**Which biaxial strain in the (0001) plane brings SiC (wurtzite) to the desired volume per atom**

The task was to determine the biaxial strain in the (0001) plane that brings the volume per atom of SiC (wurtzite) to 10.67 Å³ within 0.02 Å³. I used EDIP in LAMMPS 22 Jul 2025 for this. As it stands, we can compute results at 0, +1, +2 and +3 % and at no other settings.

The starting point was 0 %, where the result was 10.38 Å³. With the result too low, I relied on the fact that stretching a crystal usually gives it more volume. That points towards +1 %, which gave 10.53 Å³. The last two runs, joined by a straight line, suggest about +1.9 %. At +2 %, the nearest setting available, the result was 10.68 Å³. As this is within the tolerance, no further runs were needed. The search took three runs in total.